Target: a lattice parameter c of 5.5611 Å ± 0.0700 Å for Sc2AlGa3N6 (P31m), by adjusting the share of N replaced by P. Calculations: PBEsol, Quantum ESPRESSO. The calculations can be run at 0, 16.7, 50, 83.3 and 100 % and at no other settings.

A first run at 0 % yields 5.1420 Å. Since the first run already sat at the end of the range and fell short of the target, only settings on one side are left. Next is 16.7 %: 5.3255 Å. The last two runs, joined by a straight line, point to about 38 %. The closest setting we can use is 50 %, giving 5.5232 Å. This matches the target of 5.5611 Å within tolerance. The search stops after three runs.